It was to be determined which of 8 crystals of space group C2/m that contain bromine has a shear modulus of 12.43 GPa within 0.90 GPa. Candidates were calculated one after the other using UPET at the PET-MAD-S 1.6 level.

The candidates are listed below together with their volume per atom, taken from earlier calculations.

```
candidate     volume per atom (Å³)
Rb12IBr10Cl                   35.7
Ta2Br                         18.7
NaLi5Br2Cl4                   19.0
K5Br2Cl3                      33.0
ZnH8Br2N4                     10.5
Ac4AsPH4Br2                   22.7
LiAg3Br4                      23.4
Na3Li3Br2Cl4                  20.8
```

In earlier results for crystals of space group C2/m that contain bromine, candidates with a larger volume per atom mostly showed a lower shear modulus. The search is directed accordingly.

The search was started with Rb12IBr10Cl. Its shear modulus was found to be 11.43 GPa. A result below the target was obtained, so K5Br2Cl3 was selected, having a smaller volume per atom of 33.0 Å³. The calculation gave 10.51 GPa. Against expectation, the value for K5Br2Cl3 lies further from the target. Evidently the volume per atom does not determine the outcome alone. The search was continued. Since the last result was too low, a candidate with a smaller volume per atom was taken. For Ac4AsPH4Br2 (22.7 Å³), 34.35 GPa was obtained. A result above the target was obtained, so LiAg3Br4 was selected, having a larger volume per atom of 23.4 Å³. The calculation gave 11.90 GPa. This crystal meets the tolerance and is recorded as the result of the search, which required four runs.